The aim is to identify, among 8 films with (100) faces, one whose ionisation energy equals 3.622 eV within 0.100 eV. Each candidate is calculated separately in the unnamed code using r2SCAN. For each candidate, the band gap is available from earlier work and appears in the table below.

```
candidate	crystal structure	film	band gap (eV)
GeO2(100)	rutile	11.1 Å	2.90
TiWO5(100)	Pmn2_1	5.7 Å	1.98
SrBiClO2(100)	Cmcm	11.4 Å	2.08
GaIn3Te4(100)	I-42m	4.1 Å	0.87
Sr2ZnAsP(100)	Cmc2_1	6.3 Å	0.58
KNa2AsO4(100)	I-42m	8.6 Å	3.87
LaTaO4(100)	I-4m2	8.0 Å	3.93
LaHS(100)	P4/nmm	16.3 Å	0.86
```

Among films with (100) faces, earlier results indicate that a larger band gap mostly goes with a higher ionisation energy. The choice of candidates follows this trend.

Calculated first, LaTaO4(100) gives an ionisation energy of 6.121 eV.

With the value too high, TiWO5(100) is chosen next for its smaller band gap of 1.98 eV. The calculation returns 7.237 eV.

For TiWO5(100) the value moved in the wrong direction. This indicates that the band gap does not fully determine the result, and the search goes on. With the value too high, Sr2ZnAsP(100) is chosen next for its smaller band gap of 0.58 eV. The calculation returns 3.650 eV.

The deviation from the target is within the tolerance, which identifies this crystal as the one sought.